Selecting crystals of space group Pmn2_1 that contain antimony by their mean nearest-neighbour distance

Calculations with PBEsol in Quantum ESPRESSO were used to find which of 12 crystals of space group Pmn2_1 that contain antimony has a mean nearest-neighbour distance of 2.70 Å, within 0.02 Å. We calculated one candidate at a time.

The mean atomic mass of each candidate is already known and is listed below.

| candidate | mean atomic mass (u) |
|---|---|
| InNi2Sb | 88.5 |
| Al2SbAs | 62.7 |
| Ga2SbAs | 84.0 |
| CuAgSb2Se4 | 91.4 |
| CoSbS | 70.9 |
| CuAgSb2S4 | 67.9 |
| GaIn2Sb2As | 103.0 |
| CuAgSb2O4 | 59.9 |
| GaNi2Sb | 77.2 |
| GaInSb2 | 107.0 |
| InAlSb2 | 96.3 |
| TaNb2SbC2S2 | 72.1 |

In earlier results for crystals of space group Pmn2_1 that contain antimony, crystals whose mean atomic mass is higher mostly have a larger mean nearest-neighbour distance. We rely on this trend when selecting candidates.

We started with Al2SbAs, which gave 2.51 Å.

To raise the result, the next candidate needed a higher mean atomic mass. GaNi2Sb, with 77.2 u, gave 2.42 Å.

With GaNi2Sb, the result moved away from the target. This shows that the mean atomic mass is not the whole story. Since the value was below the target, we chose a crystal with a higher mean atomic mass. The choice was GaIn2Sb2As, at 103.0 u, which gave 2.61 Å.

The value was too low. The next candidate, GaInSb2, has a higher mean atomic mass of 107.0 u, and it gave 2.69 Å.

It is therefore the crystal that was looked for. The search required four runs.